YbGdAl2O6 (P-3m1): pressure required for a target density

The pressure is sought at which YbGdAl2O6 (P-3m1) has a density of 6.954 g/cm³, within 0.020 g/cm³, using calculations with PBEsol in VASP. No settings other than 0, 2.5, 5 and 10 GPa were accessible to the calculations.

At 0 GPa, the first run yields 6.857 g/cm³. Since pressure raises the density and the present value is too low, 5 GPa is the natural next setting. It yields 7.033 g/cm³. By a linear estimate from the last two runs, the target lies at about 2.8 GPa. The nearest setting, 2.5 GPa, yields 6.946 g/cm³. With this value inside the tolerance, no further runs are needed.